Screening crystals of space group P4/mmm for a given Sommerfeld coefficient

Question: which of 10 crystals of space group P4/mmm reaches a Sommerfeld coefficient of 1.132 mJ/(K²·mol of atoms), within 0.100 mJ/(K²·mol of atoms)? Candidates are taken one by one and calculated with PBEsol+DMFT in w2dynamics 1.1.5 on the bands of Quantum ESPRESSO 7.5. Structural relaxation was done first, with r2SCAN, and the calculations here were run on the resulting structures. The calculations assume a paramagnet at 600 K. From previous calculations, the quasiparticle mass enhancements of the candidates are:

```
candidate  mass enhancement
AlNi5As                 1.3
TaPd                    1.0
TiAl5Ir                 1.1
Ru4SiGe                 1.3
TaNbB2                  1.0
CdCo2Si                 1.5
In6Rh                   1.0
HfVCo2                  2.3
VGa                     1.4
Ni5GeAs                 1.4
```

In previous results for crystals of space group P4/mmm, the Sommerfeld coefficient is mostly larger when the quasiparticle mass enhancement is larger. That trend guides which candidate to try. We start with TaNbB2. Its Sommerfeld coefficient comes out as 0.446 mJ/(K²·mol of atoms). Below the target. Next is TiAl5Ir, with a quasiparticle mass enhancement of 1.1, which is larger. The calculation gives 1.117 mJ/(K²·mol of atoms). The result is within the tolerance. This is the crystal we were searching for.